The uniaxial stress of Zn2CdS3 (P3m1) is to be brought to 0.958 GPa (tolerance 0.100 GPa) by varying the strain along [11-20] under uniaxial stress. Each run uses CHGNet 0.3.0 in the chgnet package. Only the following settings are open for runs: -3, -1.5, +1.5 and +3 %.

Initial setting -3 %. Result: -1.384 GPa. With the value too low, +1.5 % is taken next, since more stretching needs more tensile stress. Obtained: 0.686 GPa. Right direction, too short a step. Run at +3 %: 1.252 GPa. Between +1.5 % and +3 % there is no further setting, and the target 0.958 GPa lies between their results without either being within tolerance. Nearest result: 0.686 GPa, from +1.5 %. Estimated crossing by straight line: about +2.2 %.